For ZnH8Br2N4 (C2/m), we search for the biaxial strain in the (001) plane that gives a band gap of 4.901 eV, with a tolerance of 0.007 eV. The calculations use r2SCAN in VASP. You can pick from -1, 0, +1 and +2 %, and no other settings are possible for the runs.

The first run, at 0 %, gives 5.023 eV.

We are above the target and do not yet know which way to go, so we also run at +1 %. That gives 4.963 eV.

A linear estimate from the last two runs points to about +2.0 %. We take +2 %, the closest available setting, and get 4.905 eV.

That falls within the tolerance, so the search is finished.